Here 10 crystals that contain copper are searched for a bulk modulus of 63.4 GPa, within 5.0 GPa. PET-OMat-S runs in UPET take them one after another.

Below, the formation energy of each candidate, taken from earlier calculations.

\begin{tabular}{lrr}
\hline
candidate & structure & formation energy (eV/atom) \\
\hline
AlNiCu & Pmmm & -0.1647 \\
ZrAl2Cu & P4/nmm & -0.3136 \\
Ti6NbCu4Mo & Pmmm & -0.0632 \\
MgCu2SiSe4 & I-42m & -0.5310 \\
CuAgPd2 & C2/m & -0.0651 \\
CoNiCu2 & Imm2 & 0.1058 \\
CoNi2Cu2Rh & P3m1 & 0.0794 \\
CuInS2 & P-4m2 & -0.4952 \\
Ni2CuRu & P-6m2 & 0.1071 \\
MnCuAuPt & Pmm2 & -0.2137 \\
\hline
\end{tabular}

In earlier results on crystals that contain copper, formation energies and bulk moduli mostly rise together: a higher formation energy, a higher bulk modulus. That guides the choice. Starting with Ni2CuRu gives 193.7 GPa. Too high. A crystal with a lower formation energy comes next: MgCu2SiSe4, at −0.5310 eV/atom. It gives 60.8 GPa. The search ends here, after two runs. This crystal is the one sought.